At what share of Ba replaced by Sr does BaTiO3 (R3m) reach a band gap of 2.12 eV, within 0.02 eV? To find out, I run calculations with PBE in VASP 6.6.1. For reference, the settings that can be run are 0, 33.3, 66.7 and 100 %. Values in between cannot be computed directly.

Starting at 66.7 %, the calculation gives 2.26 eV.

That is too high. With one run it is not yet clear which way to go, so a second run is made at 0 %. It gives 2.57 eV.

The straight line through the two latest points crosses the target at roughly 97 %. At 100 %, the nearest setting, the value is 2.12 eV.

This meets the target of 2.12 eV within the tolerance, which ends the search.